Using PBEsol in VASP, we searched for the pressure that brings the change in volume per atom of TiCu (WC type) to -6.92 %, with a tolerance of 0.20 %. The calculations could only be carried out at 2.5, 5, 7.5 and 10 GPa, so the answer has to be read from these settings.

The search opened with a run at 7.5 GPa, which gave -5.33 %.

Since the value was above the target and one run alone gave no indication of direction, we tried 10 GPa next and obtained -6.80 %. The result matches the target of -6.92 % within the tolerance, and with two runs made the search was finished.